Among 11 crystals that contain niobium, I looked for one with an elastic constant C11 of 470 GPa, within 10 GPa. I calculated the elastic constant C11 with PET-OMat-S in UPET, one candidate at a time.

Each candidate's volume per atom is known from earlier calculations and is given in the following table.

| candidate | volume per atom (Å³) |
|---|---|
| NbAl10Mo (P312) | 15.8 |
| NbRuCN (R3m) | 10.9 |
| NbMnB (P-62m) | 11.2 |
| NbCo4W (P-6m2) | 12.4 |
| NbOs2 (cubic Laves) | 16.3 |
| Nb2VSi5Ge (I4mm) | 14.5 |
| TaNbCo4 (P-6m2) | 12.7 |
| Hf2NbCN2 (P3m1) | 11.7 |
| Hf3Nb3SnSb (R3) | 20.2 |
| Nb2MnCo3 (P6_3/mmc) | 12.9 |
| TiNbWC2 (R3m) | 12.3 |

In my earlier results for crystals that contain niobium, those with a larger volume per atom mostly have a lower elastic constant C11. I used this to guide the choice, but only within crystals that contain niobium.

1. The first candidate was Nb2MnCo3. Its elastic constant C11 came out as 334 GPa.
2. Since the result was too low, the next candidate needed a smaller volume per atom. I chose NbRuCN, with 10.9 Å³, and got 496 GPa.
3. Following a straight line through the last two results leads to a volume per atom of about 11.2 Å³. I ran NbMnB, the nearest remaining candidate at 11.2 Å³, and obtained 475 GPa.

The value is close enough to 470 GPa, so this crystal is the one I wanted, found after three runs.